## Films that contain tantalum screened for a given surface energy

Sought is a crystal among 8 films that contain tantalum whose surface energy is 0.60 J/m² (within 0.07 J/m²). Candidates are calculated one after the other with SevenNet-0, using SevenNet.

Values of mean nearest-neighbour distance, known for each candidate from previous calculations, are summarised in the following table.

```
candidate       crystal structure   film  mean nearest-neighbour distance (Å)
TaVC2(110)                 P4/mmm  6.5 Å                               2.0980
TaN(11-20)                WC type  4.4 Å                               2.1077
TaNb2C3(001)                 Immm  4.8 Å                               2.1915
Ta5RuW4(110)               P4/mmm  4.5 Å                               2.5969
TaMoN(100)                 P4/nmm  4.6 Å                               2.0960
TaNbP2(010)                  Pmm2  5.0 Å                               2.4926
HfTa2O6(10-10)              P-3m1  6.3 Å                               1.9989
ScTaO4(100)                 I-4m2  3.9 Å                               1.9459
```

Among films that contain tantalum, a larger mean nearest-neighbour distance has mostly been found together with a higher surface energy in earlier results. The choice of the next candidate was guided by this. First, TaNbP2(010) is tried, giving 2.10 J/m². Since the value is too high, a smaller mean nearest-neighbour distance is looked for. TaVC2(110) (2.0980 Å) is chosen and gives 1.49 J/m². The result is above the target. ScTaO4(100), whose mean nearest-neighbour distance is smaller (1.9459 Å), is calculated next, and 0.64 J/m² is obtained. The target of 0.60 J/m² is met within the tolerance, so this crystal is the one that was looked for.